### Matching a wanted minimum direct gap in SiO2 (P4_12_12) by changing the thickness of a film with (001) faces

I search for the thickness of a film with (001) faces that gives SiO2 (P4_12_12) a minimum direct gap of 5.279 eV, within 0.008 eV. The runs use HSE06 in VASP. For the structures, I rely on relaxations done with PBE before the present calculations. The available runs cover 7.1, 8.9, 10.7 and 12.4 Å, with nothing in between.

Starting at 10.7 Å, I get a value of 5.401 eV. The value is too high. With only one run I cannot tell the direction, so I try 8.9 Å next and get 5.348 eV. The last step goes the right way but not far enough, so I move on to 7.1 Å. It gives 5.280 eV. It falls within the tolerance, which ends the search after three runs.